Target: a mean nearest-neighbour distance of 1.8817 Å for Mg2SiSnO6 (R3), within 0.0006 Å. Setting varied: strain along [0001] under uniaxial stress. Method: r2SCAN in the unnamed plane-wave code. For this question, the choice is limited to 0, +1.2, +2.4 and +3.6 %, since those are the only settings at which runs are possible.

At 0 %, the result is 1.8770 Å. The current value is too low, and stretching a crystal usually moves its atoms apart. This points to +1.2 % as the next setting. The run gives 1.8800 Å. A linear estimate from the last two runs puts the target near +1.9 %. We run at +2.4 %, the closest available setting, and get 1.8829 Å. The search ends without a match. Settings +1.2 % and +2.4 % are adjacent and bracket the target of 1.8817 Å, yet both miss the tolerance. Of the two, +2.4 % comes closest with 1.8829 Å. Interpolating linearly between them puts the target at roughly +1.9 %.